I am searching for the biaxial strain in the (0001) plane that brings the volume per atom of AlInSbN (R3m) to 21.4 Å³, within 0.1 Å³. Each run is an LDA calculation in VASP 6.6.1. My runs have to be done at one of -2, -1, 0, +1 and +2 %.

I started at 0 % and got 20.9 Å³. Result is too low. From physics, stretching a crystal usually gives it more volume. Next I ran +1 %, and it gave 21.1 Å³. A straight line through the last two runs reaches the target at about +2.5 %. The nearest setting available is +2 %, which gives 21.4 Å³. This is within tolerance, so the search ends after three runs.